This search looked for the biaxial strain in the (001) plane that gave TaNb2VO10 (Pm) a strain normal to the plane of -0.42 %, within 0.08 %. The strain normal to the plane was calculated with PET-OMAD-S, using UPET 0.3.1. The only settings at which runs could be carried out were -1.5, -0.75, +0.75 and +1.5 %.

The search began at -0.75 %, with a result of 0.06 %. At this point the value was too high. From physics, a crystal that is stretched in a plane usually gets thinner across it. Following this, +1.5 % was run next and gave -1.17 %. A linear estimate based on the last two runs gave about +0.13 %. The run at the nearest available setting, +0.75 %, gave -0.44 %. This met the target of -0.42 % within the tolerance, so the search was complete.